We search for the strain along [0001] under uniaxial stress that brings the transverse strain of ScTe (NiAs type) to -0.6 %, allowing 0.1 %, using r2SCAN in the unnamed code. The setting can take the values -2.4, -1.2, +1.2 and +2.4 %, and runs at intermediate settings are not possible.

Starting from +2.4 %, the calculation returns -1.1 %. The value so far is too low. Since a crystal that is stretched in one direction usually shrinks across it, the next run moves to +1.2 %. It gives -0.6 %. This is within the tolerance, so the search stops here.